Which of 9 crystals that contain arsenic has a band gap of 1.062 eV, within 0.080 eV? The candidates were calculated one at a time with HSE06 in VASP to answer this. The geometries were taken from an earlier relaxation with PBE. Known values of the mean atomic mass for all candidates are collected in the following table.

```
candidate    structure  mean atomic mass (u)
K4Ag2SbAs         Amm2                    71
Al2In2AsP3        Pmm2                    56
AlGaInAs3         Imm2                    73
In3AsPN           P3m1                    77
Na6BiAs          P-6m2                    53
Ga3InAsP3         P3m1                    61
BAs           wurtzite                    43
InAs              Pa-3                    95
Al12Sb2As9P         Pm                    53
```

Earlier results for crystals that contain arsenic show that those with a higher mean atomic mass mostly have a smaller band gap, and this guided the choice of candidates.

The first candidate is InAs, whose band gap comes out as 0.000 eV. As the result falls short of the target, In3AsPN, with a lower mean atomic mass of 77 u, is calculated next and gives 0.000 eV. Being too low, the result leads to Al2In2AsP3, a candidate with a lower mean atomic mass of 56 u. Its calculation gives 2.064 eV. Since the result lies above the target, the next candidate has a higher mean atomic mass. It is AlGaInAs3, at 73 u, and it gives 1.067 eV. This is the crystal that was sought, and the search ends here.